The task is to find, among 9 crystals that contain hafnium, a crystal whose refractive index at 589 nm with excitons is 2.16. A deviation of 0.01 is allowed. The calculations use HSE06+BSE in VASP 6.6.1, one crystal after another. The structures used here come from an earlier relaxation with HSE06.

The mean atomic mass is known in advance for each crystal. Here are the values.

| candidate | structure | mean atomic mass (u) |
|---|---|---|
| BaSrHf2O6 | Imm2 | 67.8 |
| HfSiO4 | F-43m | 45.1 |
| Mg2HfTiO6 | R3 | 37.1 |
| BaHf2PbO6 | Imm2 | 79.8 |
| ZrHfSiGeO8 | I-4m2 | 41.5 |
| SrHf2PbO6 | Imm2 | 74.8 |
| Sr2ZrHfO6 | I4/m | 54.1 |
| Hf2SiSnO8 | Immm | 52.6 |
| SrHfO3 | R-3c | 62.8 |

Among crystals that contain hafnium, a higher mean atomic mass mostly goes with a higher refractive index at 589 nm with excitons. This is known from earlier results, and it guides our choice. The search begins with SrHfO3, which gives 2.06. The value is below the target. The next candidate should have a higher mean atomic mass. We take BaSrHf2O6, whose mean atomic mass is 67.8 u. The result is 2.15. This crystal meets the target of 2.16. We stop after two runs.